# Finding a crystal with a given minimum direct gap among crystals that contain nitrogen

The goal is a minimum direct gap of 1.29 eV, within 0.20 eV. The candidates are 11 crystals that contain nitrogen. We compute them one by one using G0W0@PBEsol in VASP 6.6.1. The structures were relaxed beforehand. That was done with PBEsol.

One thing is known in advance: the mean atomic mass. This table gives it for each candidate.

```
candidate   structure  mean atomic mass (u)
Sc2AlInN4      P4/mmm                    36
YAl3Ga2N6        P3m1                    33
GaB2PN2          P3m1                    25
BC2N           P222_1                    12
Sc3Al2GaN6         Cm                    29
Al2GaN3         P-3m1                    28
YGaN2            P3m1                    47
CaCN2            R-3m                    20
GaB2PN2         I-4m2                    25
AlIn3N4         P-43m                    53
Li2CN2         I4/mmm                    11
```

For crystals that contain nitrogen, a higher mean atomic mass mostly goes with a smaller minimum direct gap. That is what earlier results show. So it guides which candidate we pick.

The search begins with YGaN2. Its minimum direct gap is 1.96 eV.

Above target. We go to AlIn3N4, with its higher mean atomic mass of 53 u, and get 1.16 eV.

This is close enough to 1.29 eV. So this crystal is the one we wanted.